This entry searches for the strain along [0001] under uniaxial stress at which the uniaxial stress of TaNbCN (P3m1) is 4.10 GPa, allowing 0.30 GPa. PBEsol calculations in VASP 6.6.1 supply the values. Runs are possible only at the following settings: -1.5, -0.75, +0.75 and +1.5 %.

Starting at +0.75 %, the calculation gives 1.96 GPa. The value so far is too low. Since more stretching needs more tensile stress, the next run moves to +1.5 %, which gives 4.12 GPa.

This meets the target of 4.10 GPa within the tolerance, which ends the search. An interpolation between runs gives about +1.493 % for exactly 4.10 GPa.